My goal was to find, among 11 crystals of space group P4/nmm, one whose bulk modulus comes to 74.7 GPa within 4.0 GPa. I ran LDA calculations in CP2K for one candidate at a time.

Here is the volume per atom for each candidate, taken from earlier calculations:

| candidate | volume per atom (Å³) |
|---|---|
| BiIO | 23.8 |
| ZrSnTe | 23.2 |
| ZrSiS | 16.2 |
| ZrTiAl6 | 15.7 |
| ZrGeTe | 20.8 |
| BiBrO | 20.0 |
| BiClO | 18.0 |
| ZnSe | 21.2 |
| SnO | 16.7 |
| Pb2SeS | 25.8 |
| ZrSiSe | 17.6 |

For crystals of space group P4/nmm, previous results suggest that a larger volume per atom tends to mean a lower bulk modulus, and I picked candidates accordingly.

I began with ZrSiSe and found a bulk modulus of 127.8 GPa. The result exceeded the target, and a candidate with a larger volume per atom was chosen, ZnSe at 21.2 Å³. This gave 28.1 GPa. A linear estimate from the two latest results gives a volume per atom near 19.5 Å³. I picked BiBrO, whose volume per atom of 20.0 Å³ is closest, and found 51.2 GPa. Joining the last two results with a straight line, I expected the target at a volume per atom of roughly 18.8 Å³. So I took BiClO (18.0 Å³) and got 74.4 GPa. So this one fits, and I did not need to look further.